The question was which of 14 crystals of space group P3m1 that contain arsenic had a transverse speed of sound of 2.29 km/s, within 0.04 km/s. We calculated the transverse speed of sound one candidate at a time, with PET-MAD-S 1.6 in UPET 0.3.1. The table below lists the known mean atomic mass of each candidate.

```
candidate    mean atomic mass (u)
InBSbAs                      80.6
GaIn5SbAs5                   95.0
In6AsP5                      76.6
ZnSnAs2                      83.5
Al6SbAs3N2                   44.7
LuCdCuAs2                   100.2
AlGa3Bi2As2                 100.5
AlGa2AsN2                    44.9
GaInAs2                      83.6
Ga3SbAsP                     72.8
AlInSbAs                     84.6
HfTiAsC                      78.3
AlGa2SbAs2                   73.0
Nb4As3C                      76.1
```

For crystals of space group P3m1 that contain arsenic, earlier data linked mean atomic mass and transverse speed of sound. A higher mean atomic mass mostly came with a lower transverse speed of sound. That guided which candidate we tried.

We started with GaIn5SbAs5. It gave 2.17 km/s.

That was too low. So a crystal with a lower mean atomic mass came next: AlInSbAs, with 84.6 u. It gave 2.28 km/s.

This crystal met the target of 2.29 km/s. The search ended.